Screening crystals that contain niobium for a target Young's modulus

In this exercise we look among 14 crystals that contain niobium for one with a Young's modulus of 192.1 GPa, within 8.0 GPa. The Young's modulus is calculated for one candidate at a time with SevenNet-0 in SevenNet 0.13.0.

For every candidate the volume per atom is known from earlier calculations, and the table below summarises these values.

```json
[
  {"candidate": "Hf2Ti3NbN6", "structure": "Cm", "volume per atom (Å³)": 10.62},
  {"candidate": "NbV5Ni2", "structure": "P-4m2", "volume per atom (Å³)": 13.52},
  {"candidate": "NbTeO", "structure": "Cmmm", "volume per atom (Å³)": 18.80},
  {"candidate": "LiNbS2", "structure": "P-3m1", "volume per atom (Å³)": 15.89},
  {"candidate": "Nb3Al5Co4", "structure": "Pm", "volume per atom (Å³)": 14.16},
  {"candidate": "Sr4Hf3NbO12", "structure": "P-1", "volume per atom (Å³)": 13.85},
  {"candidate": "HfNbFe4", "structure": "F-43m", "volume per atom (Å³)": 13.81},
  {"candidate": "TiTaNbO6", "structure": "C2/m", "volume per atom (Å³)": 11.81},
  {"candidate": "NbP", "structure": "I4_1md", "volume per atom (Å³)": 16.20},
  {"candidate": "NbCo10Mo", "structure": "R-3", "volume per atom (Å³)": 11.68},
  {"candidate": "Ta4NbVN6", "structure": "P-6", "volume per atom (Å³)": 11.37},
  {"candidate": "NbWSi4", "structure": "Cmmm", "volume per atom (Å³)": 14.43},
  {"candidate": "NbCo2Ru", "structure": "P4/mmm", "volume per atom (Å³)": 13.02},
  {"candidate": "NbN", "structure": "I4_1md", "volume per atom (Å³)": 11.08}
]
```

We can guide the search with a trend seen in earlier results for crystals that contain niobium: where the volume per atom is larger, the Young's modulus is mostly lower.

The calculation for NbN, our first candidate, yields 374.5 GPa. The result lies above the target. Following the rule of thumb, we pick a crystal whose volume per atom is larger, namely NbP (16.20 Å³), and obtain 182.7 GPa. A straight line through the last two results puts the target at a volume per atom of about 15.95 Å³. Nearest remaining: LiNbS2 (15.89 Å³), which gives 78.2 GPa. The result for LiNbS2 moved away from the target, against the rule of thumb, so the volume per atom is not all that counts. We continue the search. Since we are below the target, the next candidate should have a smaller volume per atom. We choose NbCo2Ru, whose volume per atom is 13.02 Å³, and get 155.3 GPa. A straight line through the last two results puts the target at a volume per atom of about 11.65 Å³. Of the candidates left, NbCo10Mo is closest, at 11.68 Å³. It gives 147.3 GPa. The rule of thumb fails for NbCo10Mo, whose result lies further from the target than before. The volume per atom alone does not settle the matter, and we carry on. Because the value is below the target, we look for a smaller volume per atom and take Ta4NbVN6 (11.37 Å³). Its result is 191.2 GPa. That makes this crystal the one sought, and no further candidates need to be checked.